Searching crystals that contain titanium for a wanted formation energy

To find which of 8 crystals that contain titanium comes within 0.09 eV/atom of a formation energy of -0.87 eV/atom, I ran MACE-MPA-0 in MACE for one candidate at a time. The mean nearest-neighbour distance for each candidate, from earlier calculations:

```
candidate     structure  mean nearest-neighbour distance (Å)
Zr2HfTiO8           I-4                                 1.98
TiAlCu             P3m1                                 2.67
LaTiTaNbO8           P2                                 1.96
TiAlRuBiO6           R3                                 1.98
HfTi2C3          I4/mmm                                 2.15
HfTi2N2O           I4mm                                 2.13
CaTiAl2O6           R32                                 1.90
Y2Ti4AgAuO12         Pm                                 1.96
```

Earlier results for crystals that contain titanium show that those with a larger mean nearest-neighbour distance mostly have a higher formation energy. I used this to choose the candidates.

The first candidate is Y2Ti4AgAuO12, with a formation energy of -2.78 eV/atom. The result is below the target, so I took HfTi2C3, with a larger mean nearest-neighbour distance of 2.15 Å. It gives -0.88 eV/atom. The result for HfTi2C3, -0.88 eV/atom, meets the target of -0.87 eV/atom. That took two runs.